Among 11 crystals that contain lead, one with an effective hole mass of 0.323 mₑ to within 0.040 mₑ is sought. Candidates are calculated one after another, using PBE in CP2K. Earlier calculations give the following values of minimum direct gap for the candidates.

\begin{tabular}{lrr}
\hline
candidate & structure & minimum direct gap (eV) \\
\hline
PbZrO3 & I4/m & 2.4 \\
ZnPb2S3 & P3m1 & 1.5 \\
MgPbO2 & P4/nmm & 1.8 \\
CdPb3Te2Se2 & R3m & 0.7 \\
CdPb5Te6 & C2/m & 0.9 \\
LaNbPb2O6 & Amm2 & 2.9 \\
ZrSnPb2O6 & I4mm & 2.6 \\
TaPb2BiO6 & Pmm2 & 1.9 \\
CdPbSe2 & P-4m2 & 1.1 \\
Ge2PbC3 & P3m1 & 1.0 \\
HfTi2Pb3O9 & P-3m1 & 2.2 \\
\hline
\end{tabular}

Earlier results for crystals that contain lead show that those with a larger minimum direct gap mostly have a larger effective hole mass. This guides the choice of candidates.

ZrSnPb2O6 is calculated first. Its effective hole mass is 0.665 mₑ. As the result lies above the target, TaPb2BiO6 is chosen next for its smaller minimum direct gap of 1.9 eV. It yields 1.378 mₑ. Against the rule of thumb, TaPb2BiO6 lies further from the target than the previous candidate. The minimum direct gap is therefore not the only factor, and the search goes on. Since the value exceeds the target, the search moves to a smaller minimum direct gap and takes CdPb3Te2Se2 (0.7 eV). Its result is 0.322 mₑ. With this result the target of 0.323 mₑ is met within the tolerance, and the search among the crystals ends here.